Setting the transverse strain of SiO2 (rutile) by strain along [110] under uniaxial stress

Target: a transverse strain of -0.149 % for SiO2 (rutile), within 0.020 %. Setting: strain along [110] under uniaxial stress. Method: PBE in CP2K 2026.2. The available settings are limited to -2, -1, +1 and +2 %.

First up is -2 %, giving 0.199 %. So far the result is too high, and a crystal that is stretched in one direction usually shrinks across it. That points to +1 %, and the run there gives -0.083 %.

A straight line through the last two runs reaches the target at about +1.7 %. The nearest available setting is +2 %, which gives -0.154 %. This is close enough to -0.149 %, and the search ends.

The table below lists every run described above, in the order in which it was made.

| strain (%) | transverse strain (%) |
|---|---|
| -2 | 0.199 |
| 1 | -0.083 |
| 2 | -0.154 |